The volume per atom of PbS (rock salt) should come to 28.14 Å³, within 0.20 Å³. I searched for the isotropic strain that does this, using PBEsol in the unnamed plane-wave code. We can only run it at -1.5, -1, -0.5, 0, +0.5, +1, +1.5, +2, +2.5 and +3 %.

At -1 %, the result was 24.94 Å³.

We are too low at this point. It is known that a stretched lattice has more volume per atom. That points to +0.5 %, which gives 26.09 Å³.

From the last two runs, a linear estimate gives roughly +3.17 %. So I ran +3 %, the nearest setting. That gave 28.09 Å³.

This lies within the tolerance of the target. The search took three runs.